The search looks among 10 crystals of space group R-3m that contain selenium for one with a Debye temperature of 228 K, within 6 K. Each candidate is calculated in turn with PBEsol in GPAW 26.7.0.

The table lists the candidates with their known mean atomic mass.

```json
[
  {"candidate": "CsLaSe2", "mean atomic mass (u)": 107.4},
  {"candidate": "Pb2SeS", "mean atomic mass (u)": 131.4},
  {"candidate": "MgPbSe2", "mean atomic mass (u)": 97.4},
  {"candidate": "CsScSe2", "mean atomic mass (u)": 84.0},
  {"candidate": "LaTlSe2", "mean atomic mass (u)": 125.3},
  {"candidate": "CdPbSe2", "mean atomic mass (u)": 119.4},
  {"candidate": "NaTlSe2", "mean atomic mass (u)": 96.3},
  {"candidate": "RbBiSe2", "mean atomic mass (u)": 113.1},
  {"candidate": "Ge2SeS", "mean atomic mass (u)": 64.1},
  {"candidate": "Sn2SeO3", "mean atomic mass (u)": 60.7}
]
```

Among crystals of space group R-3m that contain selenium, a higher mean atomic mass mostly goes with a lower Debye temperature, according to earlier results. The search made use of this. The search starts with CsScSe2. The result is 248 K. The result is above the target. So the next candidate has a higher mean atomic mass: MgPbSe2, at 97.4 u. It gives 246 K. This is too high. A crystal with a higher mean atomic mass is next. This is CsLaSe2, with a mean atomic mass of 107.4 u. It gives 195 K. Of the values computed in three runs, the one for MgPbSe2 (246 K) came closest. By those results and the search rule, the wanted crystal should have a mean atomic mass between 97.4 u and 107.4 u. No untried candidate falls there, so the search ends without a result.